We seek, among 8 films with (11-20) faces that contain phosphorus, a crystal whose ionisation energy is 5.08 eV to within 0.02 eV. Each candidate is calculated in turn using LDA in CP2K. Before the calculations, each structure was relaxed using r2SCAN. For each candidate, the band gap from earlier calculations is:

```
candidate,crystal structure,film,band gap (eV)
In3P2N(11-20),P3m1,3.9 Å,1.552
InBP2(11-20),P3m1,7.2 Å,0.619
AlGaAsP(11-20),P3m1,5.9 Å,1.001
GaAlP2(11-20),P3m1,9.6 Å,1.638
Mg2PCl(11-20),P-6m2,9.0 Å,1.411
Ga5Sb2As2P(11-20),R3m,4.1 Å,1.291
Al2InBP4(11-20),P3m1,9.4 Å,0.907
AlGa2In2P5(11-20),R3m,7.9 Å,1.278
```

In earlier results for films with (11-20) faces that contain phosphorus, crystals with a larger band gap mostly have a higher ionisation energy. This rule, which applies to films with (11-20) faces that contain phosphorus, directs the search. The first candidate is In3P2N(11-20). Its ionisation energy comes out as 5.64 eV. The result exceeds the target. We therefore choose Al2InBP4(11-20), whose band gap is smaller (0.907 eV), and obtain 5.15 eV. This result is too high. A crystal with a smaller band gap is tried next. That is InBP2(11-20), with a band gap of 0.619 eV. It gives 5.07 eV. The result for InBP2(11-20), 5.07 eV, satisfies the condition. The search ends after three runs.